**Searching crystals of space group P4/mmm for a given maximum zone-centre phonon frequency without LO shift**

The aim is to find, among 16 crystals of space group P4/mmm, a crystal whose maximum zone-centre phonon frequency without LO shift is 389 cm⁻¹, to within 20 cm⁻¹. Candidates are calculated one after the other using PET-OMat-S in UPET 0.3.1. For each candidate, the bulk modulus is known from earlier calculations:

\begin{tabular}{lr}
\hline
candidate & bulk modulus (GPa) \\
\hline
Al7Cd & 70 \\
Co6GeSnC2 & 208 \\
HfCrN2 & 220 \\
Al4Ni3Rh & 164 \\
FeNi5Pt2 & 131 \\
Al3NiCu2 & 132 \\
Ba2TaFeO6 & 142 \\
K2InAuI6 & 20 \\
MnFeNi5Pd & 134 \\
Mn2ZnCd & 79 \\
Al3Ni2Ru & 167 \\
NiPd2Sn & 150 \\
In4NiPd & 73 \\
ReWO6 & 226 \\
Mn4Al5Co & 146 \\
La2CuAu & 58 \\
\hline
\end{tabular}

As a guide, earlier results show that crystals of space group P4/mmm with a higher bulk modulus mostly have a higher maximum zone-centre phonon frequency without LO shift.

The search starts with In4NiPd, which gives 171 cm⁻¹. Since the result is below the target, a crystal with a higher bulk modulus comes next. Al3NiCu2, at 132 GPa, gives 347 cm⁻¹. The last two results, joined by a straight line, suggest a bulk modulus of about 146 GPa. Next is therefore Mn4Al5Co, at 146 GPa, the nearest remaining candidate, giving 365 cm⁻¹. A linear estimate based on the last two results gives a bulk modulus of about 165 GPa. Since Al4Ni3Rh is nearest among those left, at 164 GPa, it is calculated next and gives 386 cm⁻¹. That is close enough to 389 cm⁻¹, which makes this the crystal the search was after.